# Finding the right biaxial strain in the (110) plane for a chosen in-plane stress in Sr2HfRuO6 (P4/mmm)

We look for the biaxial strain in the (110) plane that gives Sr2HfRuO6 (P4/mmm) an in-plane stress of −8.3 GPa, within 1.0 GPa. Each run is a SevenNet-l3i5 calculation in SevenNet. Runs were possible at a fixed set of settings only. These were -3, -1.5, +1.5 and +3 %.

The search begins at −1.5 %, with a result of −5.6 GPa. The search tries −3 % next and gets −12.0 GPa. The reason for this choice is simple. The value was too high, and more stretching needs more tensile stress. So the search stops here. The results for −3 % and −1.5 %, which are neighbours, enclose −8.3 GPa. Still, neither is within the tolerance. The closer result belongs to −1.5 %: −5.6 GPa. A straight line between the two would meet the target at about −2.1 %.